The goal is a formation energy of -0.649 eV/atom, within 0.070 eV/atom, among 9 crystals that contain silicon. We calculate candidates one by one with PBEsol in VASP.

Earlier calculations give the volume per atom for every candidate, as the following table shows.

```
candidate            volume per atom (Å³)
Ag2Au3Pd2Si3 (P2/m)                  16.4
VCo2PdSi2 (P2_1/m)                   11.9
ZrSi2GeO8 (Cm)                       10.5
LiSiBS4 (I-4)                        18.0
Ti2GaSi (P6_3/mmc)                   16.7
ZrCu2SiO6 (R3)                        9.9
Zn4SiGeO8 (P3m1)                     10.9
BaZnSi (P6_3/mmc)                    25.9
Re2Si (P6_3/mmc)                     13.9
```

Earlier results for crystals that contain silicon suggest a rule of thumb. If the volume per atom is larger, the formation energy is mostly higher as well, and this steers the search. Our first calculation, for Ag2Au3Pd2Si3, yields -0.135 eV/atom. We need a lower result, so we take Re2Si, with a smaller volume per atom of 13.9 Å³. The calculation gives 0.229 eV/atom. The result for Re2Si moves away from the target, against the rule of thumb, so the volume per atom does not decide everything. We need a lower result, so we take ZrCu2SiO6, with a smaller volume per atom of 9.9 Å³. The calculation gives -1.946 eV/atom. From the last two points, a straight line gave about 12.3 Å³ for the volume per atom at the target. VCo2PdSi2, with 11.9 Å³, was nearest among those left and gave -0.605 eV/atom. So this crystal is the one we look for, found after four runs.